Which biaxial strain in the (001) plane brings the in-plane stress of MgZn2O3 (C2/m) to a set value?

For MgZn2O3 (C2/m), find the biaxial strain in the (001) plane that gives an in-plane stress of −2.884 GPa, to within 0.500 GPa. You compute each setting with PBEsol in VASP 6.6.1. Only the settings -1.5, -0.75, +0.75 and +1.5 % are available for runs.

You start at +1.5 % and obtain 4.914 GPa.
The current value is too high. From physics we know that more stretching needs more tensile stress, so +0.75 % is the sensible next choice. It yields 2.516 GPa.
A straight line through the two latest points meets the target at roughly −0.94 %. At −0.75 %, the nearest setting, the result is −2.643 GPa.
This lies within the tolerance, so the search stops.

Here are all the runs so far, listed in the order in which they were done.

```
strain (%),in-plane stress (GPa)
1.5,4.914
0.75,2.516
-0.75,-2.643
```